Searching crystals that contain titanium for a given formation energy

Among 12 crystals that contain titanium, we look for one with a formation energy within 0.0900 eV/atom of -2.3602 eV/atom. Calculations with PBEsol in VASP are run for one candidate at a time.

From earlier calculations we know the mean nearest-neighbour distance of each candidate. These values are collected below.

| candidate | structure | mean nearest-neighbour distance (Å) |
|---|---|---|
| Ti2AlB6 | R-3m | 1.94 |
| HfTi2WO8 | P2 | 1.96 |
| PbTiO3 | Imma | 2.10 |
| Ti2GeSnO8 | Immm | 1.93 |
| TiTaMo2 | Heusler | 2.74 |
| HfTi2VSe8 | P2/m | 2.51 |
| TiNbAl5Mo | P4/mmm | 2.76 |
| HfTiV2Si8 | Amm2 | 2.48 |
| Ti2Cu3 | P4/nmm | 2.56 |
| TiSn5N8 | F-43m | 2.07 |
| Ti2RuC | P6_3/mmc | 2.24 |
| Ti2In3Au3 | Amm2 | 2.84 |

For crystals that contain titanium, earlier results show that mean nearest-neighbour distance and formation energy mostly rise together: a larger mean nearest-neighbour distance usually means a higher formation energy. The choice follows from this.

The first candidate is Ti2In3Au3, with a formation energy of -0.2184 eV/atom. This is too high, so the next candidate should have a smaller mean nearest-neighbour distance: PbTiO3, with 2.10 Å. It gives -2.4019 eV/atom. Its value matches the target of -2.3602 eV/atom within the tolerance, and the search stops after two runs.